Goal: pick, from 12 crystals that contain titanium, a crystal with a density of 6.57 g/cm³ within 0.20 g/cm³. The density comes from PBEsol runs in Quantum ESPRESSO, one candidate at a time. The table below lists the known mean atomic mass of each candidate.

| candidate | structure | mean atomic mass (u) |
|---|---|---|
| Ba2CaTi3O9 | Cmm2 | 40 |
| HfTiCN | R3m | 63 |
| Ba2TiNbO6 | Fm-3m | 51 |
| ZrHfTi2O8 | C2 | 41 |
| TiBiO3 | R-3c | 61 |
| MgTi2O5 | Cmcm | 25 |
| TiWN | P3m1 | 82 |
| TiRu2Si | P4/mmm | 70 |
| TiV | I4_1/amd | 49 |
| Ti2Mo2CN | Cmmm | 52 |
| Ti2NbVN4 | C2/m | 37 |
| TiNbV2O8 | Pmmm | 31 |

Among crystals that contain titanium, those with a higher mean atomic mass mostly have a higher density, according to earlier results. We use this to choose the next candidate. The search begins with TiWN. Its density comes out at 11.41 g/cm³. Too high. The next choice is Ba2TiNbO6, with a lower mean atomic mass of 51 u, and it returns 6.49 g/cm³. The result lies within the tolerance, so this is the crystal we look for, found after two runs.